Which biaxial strain in the (001) plane gives Fe5Co3 (C2/m) a maximum atomic spin moment of 2.52 μB, to within 0.01 μB? This is determined by calculations with PBEsol in GPAW. No settings other than -2.4, -1.2, 0, +1.2 and +2.4 % can be run.

The first run, at 0 %, gives 2.54 μB. Too high. To find the direction, a second run follows at +1.2 %, giving 2.56 μB.

A linear estimate from the last two runs puts the target near −1.2 %. The next run is at −1.2 %, the closest setting available, and gives 2.52 μB. This is within the tolerance, and the search ends after three runs.

For reference, the runs described so far, in the order they were made:

```
strain (%),max. spin moment of an atom (μB)
0,2.54
1.2,2.56
-1.2,2.52
```